The biaxial strain in the (001) plane at which WO2 (P4_2/mnm) reaches a target mean nearest-neighbour distance

For WO2 (P4_2/mnm), we search for the biaxial strain in the (001) plane that gives a mean nearest-neighbour distance of 1.94 Å within 0.01 Å. The calculations use LDA in SIESTA 5.4.2. Calculations are possible at -2.4, -1.2, 0, +1.2 and +2.4 % and at no intermediate or further settings.

The search begins at +2.4 %, where the result is 2.00 Å.

The current result is too high. It is known that stretching a crystal usually moves its atoms apart. The search accordingly steps to +1.2 %, where the value becomes 1.97 Å.

A linear estimate from the last two runs places the target near 0.0 %. We run at 0 %, the closest setting available, and obtain 1.96 Å.

The last two runs, joined by a straight line, point to about -2.4 %. At -2.4 %, the nearest available setting, the result is 1.92 Å.

A straight line through the last two runs reaches the target at about -1.2 %. The nearest available setting is -1.2 %, and it gives 1.94 Å.

With this value inside the tolerance, no further run is needed.